The aim is to find, among 10 crystals that contain vanadium, a crystal whose longitudinal speed of sound is 7.62 km/s within 0.10 km/s. Each candidate is calculated in turn with PET-OMat-S in UPET.

The table below gives the volume per atom of each candidate. All values come from earlier calculations.

```
candidate  structure  volume per atom (Å³)
ZrVN2           Pmm2                10.485
TiVCrN3         P3m1                 9.023
VMoH              Cm                10.587
VCo4Si        Pmc2_1                10.903
VFeAs2         P-3m1                14.933
VInC2            R3m                14.113
Sc5VN6         P-3m1                10.995
V2Se5           Pbam                23.858
Hf6VSiC4       P-6m2                14.765
TaNbV2O8        Imm2                11.591
```

For crystals that contain vanadium, earlier results link the volume per atom to the longitudinal speed of sound. Those with a larger volume per atom mostly have a lower longitudinal speed of sound. The search makes use of this trend.

The search starts with VFeAs2, which gives 5.30 km/s. This result is too low, so the next candidate should have a smaller volume per atom. It is TiVCrN3, with a volume per atom of 9.023 Å³, and gives 8.46 km/s. A linear estimate from the last two results places the target near a volume per atom of 10.594 Å³. The closest remaining candidate is VMoH, at 10.587 Å³, which gives 6.16 km/s. Drawing a straight line through the last two results gives a volume per atom near 9.594 Å³. ZrVN2, with a volume per atom of 10.485 Å³, is the nearest candidate left and yields 8.41 km/s. By the search rule and the results so far, the wanted crystal should have a volume per atom from 10.485 Å³ to 10.587 Å³. Among the untried candidates, none has a volume per atom in this range. The search therefore ends here. The closest result is 8.41 km/s, obtained for ZrVN2.